Calculations with PBE in SIESTA 5.4.2 are used to find, among 15 crystals that contain phosphorus, a crystal with a formation energy of -0.5906 eV/atom, within 0.0300 eV/atom. The candidates are treated one at a time. For each candidate, the volume per atom has been determined in previous calculations, as summarised in the table below.

\begin{tabular}{lrr}
\hline
candidate & structure & volume per atom (Å³) \\
\hline
Al3Sb2As3P2 & R3m & 27.07 \\
Al2In3Sb3P2 & Imm2 & 29.84 \\
BaAu4P2 & R-3m & 21.46 \\
Al6P5N & P31m & 18.92 \\
RbInPbP2 & P-4m2 & 37.79 \\
Al2Ga5InP8 & I-4 & 21.86 \\
Hg6As3P & R-3m & 26.91 \\
AlP & rock salt & 16.47 \\
GaIn4As4P & I4mm & 22.87 \\
Al3As2P & P3m1 & 22.95 \\
AuSn2PO6 & Pmm2 & 13.85 \\
Li2AsPSe4 & P1 & 22.57 \\
In5AsP4 & I-4m2 & 27.50 \\
W3Mo3B2P2 & Amm2 & 13.03 \\
Si2P2O & I4/mmm & 19.72 \\
\hline
\end{tabular}

The choice of candidates draws on earlier results for crystals that contain phosphorus, which indicate that a larger volume per atom mostly goes together with a higher formation energy.

1. As the first candidate, Al2Ga5InP8 is calculated, yielding a formation energy of -0.4428 eV/atom.
2. Since the result exceeds the target, the next candidate is chosen with a smaller volume per atom. This is Al6P5N, with a volume per atom of 18.92 Å³, and its calculation yields -0.6980 eV/atom.
3. A straight line through the last two results places the target at a volume per atom of about 20.16 Å³. Of the remaining candidates, Si2P2O comes nearest, with 19.72 Å³, and it gives -0.6027 eV/atom.

The deviation from the target lies within the tolerance. This crystal is accordingly the one sought, found after three runs.